From 10 crystals of space group P4mm, a crystal with a formation energy of −0.96 eV/atom, within 0.06 eV/atom, is to be found. Candidates are calculated singly with r2SCAN+rVV10 in VASP. Earlier calculations give the following values of volume per atom for the candidates.

| candidate | volume per atom (Å³) |
|---|---|
| MgCdGe2O4 | 13.21 |
| CrReO6 | 13.04 |
| MgCdSn2O4 | 14.87 |
| CdSnTe2 | 32.94 |
| MgCdPb2O4 | 15.94 |
| MgCd2Sn3O6 | 16.61 |
| SrSnBr2O2 | 20.50 |
| GeSnO2 | 15.33 |
| LiNbS3 | 25.22 |
| GeSnTe2 | 30.56 |

For crystals of space group P4mm, earlier calculations indicate that the formation energy is mostly higher where the volume per atom is larger. Candidates are selected with this in mind.

1. The first candidate is MgCdPb2O4, with a formation energy of −1.53 eV/atom.
2. Since the value is too low, LiNbS3 is calculated next for its larger volume per atom of 25.22 Å³. The result is −1.00 eV/atom.

This matches −0.96 eV/atom within the tolerance, so the search is concluded with this crystal.